A Debye temperature of 441.5 K, to within 10.0 K, is sought among 15 crystals that contain lead. Each candidate in turn is calculated with r2SCAN in the unnamed plane-wave code. For each candidate, the mean nearest-neighbour distance is already known from previous calculations and is tabulated below.

| candidate | structure | mean nearest-neighbour distance (Å) |
|---|---|---|
| Sn3PbS4 | Pm-3m | 2.9271 |
| CaHf2PbO6 | P4/mmm | 2.2207 |
| CsPbCl3 | cubic perovskite | 3.0743 |
| GePb | wurtzite | 2.7407 |
| Ge11Pb | P3m1 | 2.4863 |
| Pb3SeS2 | P-3m1 | 3.0081 |
| HfTi2Pb3O9 | Cm | 2.0098 |
| Pb4Te3Se | R3m | 3.0799 |
| Si7Pb | Pm | 2.3848 |
| SrNb2PbO6 | Fm-3m | 2.1917 |
| BaTi2PbO6 | Fm-3m | 2.1467 |
| CdCu2PbTeS3 | Cm | 2.4056 |
| CdPb5S6 | C2/m | 2.8355 |
| ZnCdPbO4 | Pmma | 2.0623 |
| GaPb2SbO6 | P4/mmm | 2.1053 |

Among crystals that contain lead, a larger mean nearest-neighbour distance has mostly gone with a lower Debye temperature in earlier results, and the choice of candidates is guided by this.

1. The search starts with Ge11Pb, which gives 314.1 K.
2. The value is too low. A crystal with a smaller mean nearest-neighbour distance is taken next, GaPb2SbO6 (2.1053 Å), and gives 457.1 K.
3. On a straight line through the two latest results, the target corresponds to a mean nearest-neighbour distance of about 2.1469 Å. Among the remaining candidates BaTi2PbO6 is nearest, with 2.1467 Å. Its value is 561.7 K.
4. The value for BaTi2PbO6 departs from the target, contrary to expectation from its mean nearest-neighbour distance. Other factors play a part, and the search proceeds. Since the result exceeds the target, CdCu2PbTeS3 is chosen next for its larger mean nearest-neighbour distance of 2.4056 Å. Its value is 209.8 K.
5. The last two results, taken on a straight line, point to a mean nearest-neighbour distance of about 2.2351 Å. Of those still untried, CaHf2PbO6 (2.2207 Å) lies closest, and it gives 455.3 K.
6. This is too high, so the next candidate has a larger mean nearest-neighbour distance: Si7Pb, with 2.3848 Å. It gives 437.1 K.

This crystal matches the target within the tolerance and is the one sought.